The aim is to find the share of Si replaced by Bi at which WSi2 (I4/mmm) has a distance to the site's neighbours of 2.78 Å, to within 0.01 Å. Calculations were carried out with PBEsol in VASP. Only the following settings can be computed: 0, 5.56, 10 and 25 %.

At 5.56 %, the initial calculation yields 2.73 Å. As the value falls short of the target and the direction is not yet known, the next run is placed at 0 %. It gives 2.61 Å. The last step went in the wrong direction, so the next run is made on the other side, at 25 %, giving 2.82 Å. With the target bracketed by 5.56 % and 25 %, a run at 10 %, between the two, gives 2.78 Å. The tolerance is satisfied with this run, which concludes the search after four runs.